The aim is to find, among 8 point defects in crystals that contain lead, a crystal whose change in volume per atom is −3.083 %, to within 0.050 %. Candidates are calculated one after the other using rev-vdW-DF2 in VASP 6.6.1.

Here are the candidates together with their distance to the site's neighbours, as found in earlier calculations.

```
candidate  crystal structure                      defect  mean distance to neighbours (Å)
PbSb2Te4                R-3m  Cl-doped, cell of 28 atoms                           2.9544
MgPb2O3                 P4mm                    16.7% As                           2.8879
SnPb3O4                 P4mm  Cu-doped, cell of 32 atoms                           1.9831
SnPbSeS                 P3m1  Cl-doped, cell of 36 atoms                           3.0136
PbS                   P6_3mc  Sb-doped, cell of 36 atoms                           3.0923
TiPbSe3                  R3m                    14.3% Nb                           2.6378
SnPbO2                  Imma                      25% Al                           1.8537
ZnPb2O3                 P4mm                      25% In                           2.2367
```

In earlier results for point defects in crystals that contain lead, the ones with a larger distance to the site's neighbours mostly had a larger change in volume per atom as well. This serves as a guide for the search.

A first calculation for Sb-doped PbS yields a change in volume per atom of 0.188 %. Too high. Moving to a smaller distance to the site's neighbours, the next choice is SnPbO2 with 25% Al (1.8537 Å), which yields −3.075 %. The result falls within the tolerance, so this crystal is the answer and no more candidates need checking.